Adjusting biaxial strain in the (001) plane to reach a chosen density in Li2TaNbO6 (C2)

Which biaxial strain in the (001) plane brings the density of Li2TaNbO6 (C2) to 5.035 g/cm³, within 0.020 g/cm³? Calculations with PBE, done in SIESTA, settle this. Runs are possible only at -1.5, -0.75, 0, +0.75 and +1.5 %.

The search starts at 0 %. The result is 5.116 g/cm³. The value is too high. We know that stretching a crystal usually lowers its density. So we move to +1.5 %. The result is 4.939 g/cm³. A straight line through the last two runs reaches the target at about +0.69 %. The nearest available setting is +0.75 %. It gives 5.030 g/cm³. This is close enough. The search stops.